At which share of Al replaced by In does the density of AlP (NiAs type) come to 3.36 g/cm³, within 0.10 g/cm³? This was determined from PET-OMat-S calculations in UPET. Only the settings 0, 12.5, 62.5, 75 and 100 % are accessible in the present set of runs.

A first calculation at 100 % results in 5.59 g/cm³. 75 % was tried next, because the first run, made at the end of the range of settings, gave a value that was too high and left candidates on one side only. It gave 5.01 g/cm³. A straight line through the last two runs reaches the target at about 4 %. The nearest available setting, 0 %, gives 2.98 g/cm³. At 12.5 %, the setting closest to the linear estimate of 14 %, the result is 3.39 g/cm³. Since this result is within the tolerance, no further runs were needed. In total, the search took four runs.